We determine the thickness of a film with (100) faces at which the electron affinity of ZrO2 (P4_2/nmc) reaches 2.650 eV, within 0.020 eV, using PBEsol calculations in VASP 6.6.1. Calculations are available only at 3.6, 7.2, 10.8 and 14.3 Å.

Starting at 7.2 Å, we obtain 2.470 eV. A single run leaves the direction open, and the value is below the target. We therefore calculate at 10.8 Å as well and obtain 2.372 eV. The change went the wrong way. Reversing to 3.6 Å gives 2.643 eV. This value falls within the tolerance, and no further runs are needed.